Here we search for the pressure that gives NaH (rock salt) a band gap of 5.93 eV, with a tolerance of 0.03 eV, by running PBE0@PBE calculations in GPAW 26.7.0. The geometry of each crystal comes from an earlier relaxation with PBEsol, a separate method. Runs are available at 0, 3, 6 and 12 GPa and at no other settings.

The first run, at 0 GPa, gives 5.53 eV.
The value from the first run, made at the end of the range, is too low. The remaining settings all lie on one side, so 3 GPa comes next. It yields 5.75 eV.
From a linear estimate through the last two runs we get about 5.5 GPa, so we run at the nearest available setting, 6 GPa. It gives 5.92 eV.
That result is close enough to 5.93 eV, and we can stop.

The table below lists every run described above, in the order in which it was made.

```
pressure (GPa)	band gap (eV)
0	5.53
3	5.75
6	5.92
```